Exercise: find the strain along [110] under uniaxial stress for which the transverse strain of CuBSe2 (I-42d) equals 0.409 % to within 0.080 %. We use MS-PBEl, as implemented in VASP 6.6.1. The allowed settings are -3, -1.5, +1.5 and +3 %, and no others.

Step 1: run at -3 %. The value is 0.808 %. Physics helps here: a crystal that is stretched in one direction usually shrinks across it. The current value is too high. So we move to +1.5 %. Its result is -0.359 %.

A linear estimate from the last two runs gives about -1.5 %. The nearest setting we can use is -1.5 %. There the value is 0.395 %. The tolerance is met. The search took three runs.

All runs from this exercise are collected in the following table. The order is the order of calculation.

```json
[
  {"strain (%)": -3, "transverse strain (%)": 0.808},
  {"strain (%)": 1.5, "transverse strain (%)": -0.359},
  {"strain (%)": -1.5, "transverse strain (%)": 0.395}
]
```